The task: find the biaxial strain in the (111) plane at which Cu3Pd (Cu3Au type) has a density of 9.68 g/cm³, give or take 0.02 g/cm³. Calculations with r2SCAN, run in VASP, will answer it. Before you choose, check which settings are available. The calculations exist only for -1, 0, +1 and +2 %.

As a first run, we take 0 %. This gives 9.91 g/cm³. So far the value is too high. Since stretching a crystal usually lowers its density, the next setting should lie on the side this points to, so we try +1 %. It gives 9.80 g/cm³. A straight line through the last two runs reaches the target at about +2.1 %. The nearest available setting is +2 %, which gives 9.69 g/cm³. Here the result matches the target of 9.68 g/cm³ within the tolerance, and the search ends.